## Determination of the pressure at which LaHfNO2 (Pmma) reaches a specified density

The aim is to determine the pressure for which LaHfNO2 (Pmma) attains a density of 9.12 g/cm³, within a tolerance of 0.03 g/cm³. The calculations are carried out in VASP 6.6.1 with PBEsol. Calculations are available only at the following settings: 0, 3, 6, 9 and 12 GPa.

At 12 GPa, the initial calculation yields 9.26 g/cm³. So far the result is too high. It is known that pressure raises the density. The search therefore moves to 6 GPa, which yields 9.01 g/cm³. From the last two runs, a linear estimate puts the target at about 8.6 GPa. Of the settings available, 9 GPa lies closest, and there the result is 9.14 g/cm³. This lies within the tolerance around the target of 9.12 g/cm³, and the search ends after three runs.